The aim here is to find the biaxial strain in the (0001) plane at which the volume per atom of AlGa5In2N8 (P3m1) reaches 12.51 Å³, within 0.03 Å³. This is done with calculations using PBE in Quantum ESPRESSO. Calculations can only be carried out at the following settings: -1.6, -0.8, 0, +0.8 and +1.6 %.

At 0 %, the first calculation gives 12.65 Å³. At this stage the value is too high. Since stretching a crystal usually gives it more volume, the search moved to -1.6 %, and the calculation there gave 12.35 Å³. A linear estimate from the last two runs gives about -0.75 %. The next run is therefore made at -0.8 %, the nearest available setting, and gives 12.50 Å³. This meets the target of 12.51 Å³ within the tolerance, and the search ends.